Among 11 crystals that contain molybdenum, the aim is to find one with a density of 8.94 g/cm³, within 0.10 g/cm³, calculating one candidate at a time with SCAN+rVV10 in VASP. The mean atomic mass is already known for every candidate and is listed below.

```
candidate  structure  mean atomic mass (u)
Mo3AsP2        P-62c                 70.79
MoB         I4_1/amd                 53.38
MoP          WC type                 63.46
Zr2Mo2C3N       R-3m                 53.05
Mo6As5P        P-62m                 81.77
MoC         P6_3/mmc                 53.98
NbMo            Cmmm                 94.43
Ag4WMoO8       F-43m                 59.95
WMo             Cmmm                139.90
Ga6Mo          Fm-3m                 73.47
NbMoSi4       P4/mmm                 50.20
```

The choice of the next candidate draws on earlier results for crystals that contain molybdenum: there, a higher mean atomic mass mostly accompanies a higher density.

With NbMo as the first candidate, the result is 9.51 g/cm³. With the value too high, Ga6Mo follows, having a lower mean atomic mass of 73.47 u. It gives 7.36 g/cm³. According to a linear estimate from the last two results, the target lies at a mean atomic mass of about 88.87 u. Among those left, Mo6As5P is nearest (81.77 u) and gives 8.75 g/cm³. After three runs, the search ends without a match. Going by the results so far and the rule that guided the search, the wanted crystal should have a mean atomic mass between 81.77 u and 94.43 u, yet none of the untried candidates falls in that range. The closest result was that of Mo6As5P, with 8.75 g/cm³.